Finding a crystal with a given transverse speed of sound among crystals that contain mercury

Here it is shown how one of 12 crystals that contain mercury can be found with a transverse speed of sound within 0.030 km/s of 1.773 km/s. Each calculation is made with PBEsol in the unnamed plane-wave code and covers a single candidate. The table below gives the volume per atom for each candidate, as obtained in earlier calculations.

| candidate | structure | volume per atom (Å³) |
|---|---|---|
| Hg5Se4S | R3m | 28.1 |
| HgS | zinc blende | 25.4 |
| ZnHgSeS | R3m | 23.8 |
| MgIn4HgS8 | F-43m | 22.6 |
| MgCdHgSe3 | P3m1 | 27.7 |
| Hg4SeS3 | P3m1 | 26.2 |
| ZnHgS2 | P6_3mc | 22.1 |
| Zn2CdHgS4 | R3m | 22.0 |
| GaCuHg2Se4 | I-4 | 24.9 |
| Li2HgPbTe4 | I-42m | 32.6 |
| Ga2HgSe2 | C2/m | 26.3 |
| Zn2CdHgS4 | P3m1 | 22.0 |

In earlier results for crystals that contain mercury, crystals with a larger volume per atom mostly showed a lower transverse speed of sound. Candidates are therefore picked with this trend in mind.

1. The first candidate is HgS, for which a transverse speed of sound of 1.434 km/s is obtained.
2. This result is too low, so a crystal with a smaller volume per atom is chosen next: ZnHgS2, whose volume per atom is 22.1 Å³. It gives 1.897 km/s.
3. The next candidate is chosen with a straight line through the last two results, which meets the target at a volume per atom of about 23.0 Å³. This is closest to MgIn4HgS8 (22.6 Å³), which gives 2.162 km/s.
4. The result for MgIn4HgS8 has moved away from the target, against the rule of thumb. So volume per atom is not all that counts, and the search is continued. A larger volume per atom should bring the value down, so GaCuHg2Se4 is chosen, with 24.9 Å³. Its result is 1.707 km/s.
5. A linear estimate from the last two results gives a volume per atom of about 24.6 Å³ for the target. Among those left, ZnHgSeS is nearest with 23.8 Å³. It gives 1.791 km/s.

Since the result is close enough to the target, 1.773 km/s, this crystal is taken as the answer.